We want the share of Hf replaced by Zr at which HfS2 (R-3m) has a mean nearest-neighbour distance of 2.5347 Å, to within 0.0008 Å. To find it we run HSE06+D3 in VASP at several settings. Only 0, 25, 50, 75 and 100 % are available as settings for a run.

Starting point: 0 %, which gives 2.5326 Å. With the first run at an end of the range and its value too low, there is just one side left to search. Next in line is 25 %, giving 2.5347 Å. That is close enough to 2.5347 Å to count, so the search ends after two runs.